**Search over thickness of a film with (0001) faces for a chosen minimum direct gap of LiNbO3 (R-3)**

At which thickness of a film with (0001) faces does the minimum direct gap of LiNbO3 (R-3) come to 4.087 eV, within 0.005 eV? Calculations with PBEsol in VASP 6.6.1 answer this. The data set covers 4.7, 9.4, 14.2 and 18.9 Å and no intermediate settings.

First, at 9.4 Å: 4.042 eV. At this point the value is too low. To find out which way to go, a run at 4.7 Å is added, and it gives 4.085 eV. That result is close enough to 4.087 eV, and the search stops after two runs.